# Finding the right biaxial strain in the (0001) plane for a chosen band gap in CdZnS2 (P3m1)

The question here is which biaxial strain in the (0001) plane brings the band gap of CdZnS2 (P3m1) to 1.406 eV, within 0.005 eV. We answer it with PBEsol calculations in SIESTA. Runs are possible at -2.4, -1.2, 0, +1.2 and +2.4 %, and at no other settings.

The first run, at 0 %, gives 1.483 eV.

It is too high so far, but one run alone cannot tell us which way to move. A second run at −2.4 % gives 1.403 eV.

This is close enough to the target of 1.406 eV, and the search stops.